The question now is which of 9 crystals of space group R-3 has a mean nearest-neighbour distance of 2.067 Å, to within 0.020 Å. I calculate the mean nearest-neighbour distance with PBEsol in VASP, one candidate at a time. Each candidate comes with a known mean atomic mass, given in this table.

```
candidate,mean atomic mass (u)
Li2NbVO6,25.4
Na2VOsO6,38.3
La2TeO6,55.7
MgGeS3,38.6
La2MgMnO6,45.3
MgGeO3,29.0
LiAsF6,24.5
MgGeSe3,66.8
Mg3TeO6,29.7
```

For crystals of space group R-3, I know from earlier results that the mean nearest-neighbour distance mostly rises with the mean atomic mass. Where I need a larger mean nearest-neighbour distance, I pick a candidate whose mean atomic mass is higher. The first candidate is Na2VOsO6. It gives 1.993 Å. That is too low, so I turn to a crystal with a higher mean atomic mass: La2MgMnO6, at 45.3 u. It gives 2.006 Å. The result is too low. The next candidate should have a higher mean atomic mass, so I take La2TeO6, with 55.7 u, and obtain 2.029 Å. Too low, then. I move to MgGeSe3, whose mean atomic mass is higher at 66.8 u, and get 2.566 Å. After four runs, I have to stop the search here. From the results so far and the rule that guided it, the crystal I want should have a mean atomic mass between 55.7 u and 66.8 u, but none of the candidates I have not yet tried falls in that range. The closest I came was La2TeO6, with 2.029 Å.